### A target minimum direct gap among crystals of space group P-3m1

Goal: find, among 11 crystals of space group P-3m1, a crystal whose minimum direct gap is 0.82 eV within 0.20 eV. Calculations use HSEsol in VASP 6.6.1, one candidate at a time. Relaxation of the structures was done separately, with r2SCAN, ahead of these runs.

Candidates and their known mean atomic mass:

```
candidate  mean atomic mass (u)
Sr3SeO2                      62
MgBe2P2                      21
Ca3SeO2                      39
LaYAl2O6                     38
Ba3SeO2                      87
CaZn2Sb2                     83
LaScAl2O6                    33
LaAl2BiO6                    50
YScAl2O6                     28
CaBe2P2                      24
CaCd2Sb2                    102
```

Among crystals of space group P-3m1, a higher mean atomic mass has mostly gone with a smaller minimum direct gap in earlier results, so the choice is made with that in mind.

Starting with LaAl2BiO6, the result is 3.68 eV. Above target, so the next pick is CaCd2Sb2, whose mean atomic mass, 102 u, is higher. Result: 0.79 eV. That matches the target within tolerance, and the search ends with this crystal.